A search through crystals that contain lithium for a specific mean nearest-neighbour distance

The question is which of 11 crystals that contain lithium has a mean nearest-neighbour distance of 2.4895 Å, within 0.0300 Å. The mean nearest-neighbour distance is calculated with TPSS in VASP, one candidate at a time.

Here are the candidates with their mean atomic mass, which is known beforehand.

| candidate | structure | mean atomic mass (u) |
|---|---|---|
| LiZnN | half-Heusler | 29 |
| Li5HfAs2N | P4/mmm | 42 |
| NaLiCl2 | P4/mmm | 25 |
| LiGaAuPt | F-43m | 117 |
| Li5ZrAs2N | P4/mmm | 32 |
| LiGaAgPt | F-43m | 95 |
| Li5TiAs2N | P4/mmm | 27 |
| LiBi | P4/mmm | 108 |
| NaLiTa2Se6 | Cmmm | 87 |
| Li6I3N | P-3m1 | 44 |
| LiI | rock salt | 67 |

Looking at earlier results for crystals that contain lithium, the ones with a higher mean atomic mass mostly show a larger mean nearest-neighbour distance, so the mean atomic mass serves as a guide in the choice.

Starting with LiBi, the result is 3.1488 Å.

That is too high, so the next candidate should have a lower mean atomic mass: Li5HfAs2N, with 42 u. It gives 2.2510 Å.

The linear estimate through the last two runs is a mean atomic mass near 60 u. The best match left is LiI, with 67 u, giving 2.9623 Å.

A straight line through the last two results puts the target at a mean atomic mass of about 50 u. Of the remaining candidates, Li6I3N comes nearest (44 u), and it gives 2.4824 Å.

So this crystal is the one, found after four runs.